The question is which of 10 crystals that contain tin has an elastic constant C13 of 65.1 GPa, within 3.0 GPa. The elastic constant C13 is calculated with PET-OMat-S in UPET, one candidate at a time.

Previously calculated values of the volume per atom are shown below. Each row is one candidate.

```
candidate	structure	volume per atom (Å³)
ZnGa2SnN4	I-42m	12.81
CrSn2	P6_222	20.27
KLaSn2S6	P4/mmm	25.49
CuPd2Sn	P3m1	16.97
Ge2SnPb	P3m1	31.72
NiSnTe2	R-3m	24.32
AgAuSn2	P-3m1	24.12
Ag2AuSn	P-6m2	19.97
LaYCo6Sn4	P6/mmm	17.86
NiAg2Sn	P4/nmm	17.08
```

Earlier results for crystals that contain tin show a trend. Those with a larger volume per atom mostly have a lower elastic constant C13. This trend guides the choice of candidates.

The search starts with CuPd2Sn. The result is 102.8 GPa. The last result is too high. A larger volume per atom should help, so AgAuSn2 (24.12 Å³) is calculated. It gives 44.8 GPa. By a straight line through the last two results, the target lies near a volume per atom of 21.62 Å³. The next candidate is CrSn2, with 20.27 Å³. It gives 66.1 GPa. The result is within the tolerance of the target. This crystal is the answer, found after three runs.